Using LDA in VASP 6.6.1, we calculate the volume per atom of 9 crystals that contain tellurium one at a time until we find one that reaches 23.720 Å³ within 0.400 Å³. To steer the search we use the mean atomic mass, which is already known for every candidate, as shown in the table below.

```
candidate      structure  mean atomic mass (u)
SnTe                 R3m                   123
MgZnCdHgTe4          I-4                   114
ZnHg4Te5            Imm2                   151
SnPb4Te2S3          I4mm                   130
BaAuTeF           P4/nmm                   120
MgHg3Te4           P-43m                   142
Zn8Cd2Te5Se4S         Pm                    87
BiSbTe3           P2_1/m                   143
ZrTeO              P2_13                    78
```

Within crystals that contain tellurium, earlier results show that a larger volume per atom is mostly found together with a higher mean atomic mass, and we let this guide the choice.

Beginning with SnTe, we find a volume per atom of 30.401 Å³.

This is too high, so a crystal with a lower mean atomic mass is chosen next: Zn8Cd2Te5Se4S, with a mean atomic mass of 87 u. It gives 25.102 Å³.

The straight line through the two most recent results reaches the target at a mean atomic mass of about 78 u. Choosing the nearest remaining crystal, ZrTeO with 78 u, we find 17.780 Å³.

At this point the search can go no further. The rule we have followed, together with what the calculations have shown, puts the mean atomic mass of the wanted crystal somewhere between 78 u and 87 u, yet none of the remaining candidates lies there. Of everything computed in the three runs, the value for Zn8Cd2Te5Se4S came closest, at 25.102 Å³.